I search for the pressure that brings the band gap of KAuSeO6 (P312) to 3.12 eV ± 0.01 eV, calculating with HSE06@PBE in GPAW. I used structures that had already been relaxed with PBE. Runs are available at 0, 4, 8 and 12 GPa and at no other settings.

At 0 GPa, the result is 2.94 eV. My first run used the setting at one end of the range, and its result came out too low. That leaves only settings on one side, so I ran 4 GPa next, which gives 3.06 eV. That moved toward the target without reaching it. The next run is further on, at 12 GPa, and gives 3.19 eV. From a straight line through the last two points, the target lies at roughly 7.7 GPa. I use 8 GPa and get 3.12 eV. That is within the tolerance, so the search ends here.